**Searching crystals that contain gallium for a given c-axis lattice thermal conductivity at 300 K**

In this exercise we search among 8 crystals that contain gallium for one whose c-axis lattice thermal conductivity at 300 K is 5.99 W/(m K) within 1.00 W/(m K). Each candidate is calculated in turn with r2SCAN in the unnamed plane-wave code. The table below gives the mean atomic mass of each candidate, which is known in advance.

```
candidate   structure  mean atomic mass (u)
GaIn3Cd2O8       R-3m                    55
Al2GaSbAs2       P3m1                    66
Al3GaIn2N6       P3m1                    39
Ga3Os        P4_2/mnm                   100
Al2Ga3N5          R3m                    33
AlGaInSb3        P3m1                    96
AlGa3P4           R3m                    45
Ga4In3P7          R3m                    60
```

Earlier results for crystals that contain gallium show that mean atomic mass and c-axis lattice thermal conductivity at 300 K mostly move in opposite directions, so that a higher mean atomic mass tends to go with a smaller value of c-axis lattice thermal conductivity at 300 K. We use this to guide the choice among the candidates.

The search opens with Ga4In3P7, whose c-axis lattice thermal conductivity at 300 K is 27.15 W/(m K). Since the result is too high, we choose AlGaInSb3, whose mean atomic mass of 96 u is higher. The calculation gives 13.45 W/(m K). We are above the target and therefore move to a higher mean atomic mass. For Ga3Os, at 100 u, we find 5.96 W/(m K). This is the crystal we were looking for, and it took three runs to find it.